## Adjusting pressure to reach a target lattice parameter a in MgAl2GeC (P3m1)

Calculations at the PBEsol level in GPAW 26.7.0 are used here to find at which pressure the lattice parameter a of MgAl2GeC (P3m1) equals 3.6793 Å, within 0.0030 Å. Runs are possible only at the following settings: 0, 1.5, 3, 4.5 and 6 GPa.

The search begins at 1.5 GPa, which gives 3.7185 Å. At present the value is too high. Physics tells us that pressure usually shortens the lattice parameters, so 3 GPa comes next. Its result is 3.7024 Å. Using a straight line through the two latest results gives about 5.2 GPa, and the run at 4.5 GPa, the nearest setting, gives 3.6871 Å. Since the value moved the right way but fell short, 6 GPa is tried next, with a result of 3.6726 Å. No available setting gives a result within the tolerance. The target 3.6793 Å falls between the results for 4.5 GPa and 6 GPa, two neighbours, and 6 GPa comes closest at 3.6726 Å. Interpolating in a straight line gives about 5.3 GPa.